### Search over shear strain between [001] and [110] for a target minimum direct gap in AlAs (zinc blende)

At what shear strain between [001] and [110] does the minimum direct gap of AlAs (zinc blende) come to 1.68 eV, within 0.01 eV? To answer this, we ran calculations with PBEsol in Quantum ESPRESSO 7.5 at a sequence of settings. The set of settings we were able to run comprises 0, +1.2, +2.4 and +3.6 % and nothing else.

Our starting point was 0 %, where the calculation gave 1.87 eV. After the first run, made at an extreme of the range, came out too high, the direction of the search was fixed, and the following run at +2.4 % produced 1.75 eV.

Following a straight line through the previous two results, we expected to meet the target at about +3.8 %. The closest available setting, +3.6 %, gave 1.68 eV. This lies within the tolerance, so the search ended here after three runs.